This search covers 10 crystals of space group I4/mmm. The target is a volume per atom of 10.293 Å³, within 0.300 Å³, calculated with PBEsol in VASP for one candidate at a time. The mean atomic mass is already known for each candidate and is listed below.

| candidate | mean atomic mass (u) |
|---|---|
| Zn4Ni3Cu | 62.6 |
| LiHfGe | 86.0 |
| YScPb | 113.7 |
| Mn2FeCo5 | 57.5 |
| HfGa2Co2 | 87.2 |
| K2HgF4 | 50.7 |
| Ti2Nb2C3N | 41.4 |
| Ni2PtSi6 | 53.4 |
| Pt3Rh5 | 137.5 |
| Zr4CrC2N3 | 48.3 |

Within crystals of space group I4/mmm, earlier data show that crystals with a higher mean atomic mass mostly also have a larger volume per atom. This is used to direct the search.

First, Zr4CrC2N3 is calculated, giving 11.691 Å³. The value lies above the target. The next candidate has a lower mean atomic mass: Ti2Nb2C3N, at 41.4 u, which gives 10.350 Å³. This crystal fulfils the requirement. No further candidates are examined.